In this example we had 11 crystals that contain tantalum and wanted to find one with a density of 5.6 g/cm³, within 0.3 g/cm³. We calculated the density with MACE-MPA-0 in MACE, one candidate at a time.

We already had the mean atomic mass of all candidates, as shown in the table below.

| candidate | mean atomic mass (u) |
|---|---|
| TaNbMo2As8 (Pm) | 88.8 |
| TaSi2AsO8 (I-4m2) | 36.7 |
| Ca2TaBiO6 (Amm2) | 56.6 |
| Ta3Se3S (Cm) | 116.0 |
| TaSiP (P4/nmm) | 80.0 |
| Ta2Nb2CN3 (C2/m) | 75.2 |
| Ti2TaC3 (Immm) | 52.1 |
| TaMo3 (Pm-3n) | 117.2 |
| TaN (rock salt) | 97.5 |
| Ta2CrCN2 (Imm2) | 75.7 |
| TaNbO4 (P-42_1m) | 56.3 |

Among crystals that contain tantalum, a higher mean atomic mass had mostly gone together with a higher density in earlier results. This pattern helped us decide which candidate to try. We began with Ta3Se3S and obtained a density of 10.1 g/cm³. The result was above the target. We therefore picked Ta2CrCN2, with a lower mean atomic mass of 75.7 u, and got 12.4 g/cm³. With Ta2CrCN2 the value went the wrong way, even though the rule of thumb said otherwise. The mean atomic mass was clearly not the only factor. We kept searching. We were above the target. Following the rule of thumb, we tried Ti2TaC3, whose mean atomic mass of 52.1 u is lower. The result was 8.2 g/cm³. A straight line through the last two results put the target at a mean atomic mass of about 37.5 u. Of the candidates left, TaSi2AsO8 came nearest (36.7 u), and it gave 5.6 g/cm³. Since this matched the target of 5.6 g/cm³ closely enough, we had found the crystal we wanted.